Problem: find the share of Zr replaced by Sn for which the formation energy of Zr3GeO8 (I-42m) equals -3.120 eV/atom within a tolerance of 0.070 eV/atom. Calculations use PBEsol in GPAW 26.7.0. Consider only 0, 33.3, 66.7 and 100 %, since runs at any other setting are not possible here.

The run at 33.3 % returns -2.594 eV/atom. Since the value is too high and one run does not fix the direction, a second point is taken at 0 %. It gives -3.104 eV/atom. The result is within the tolerance of the target value, so no further run is needed. The search took two runs.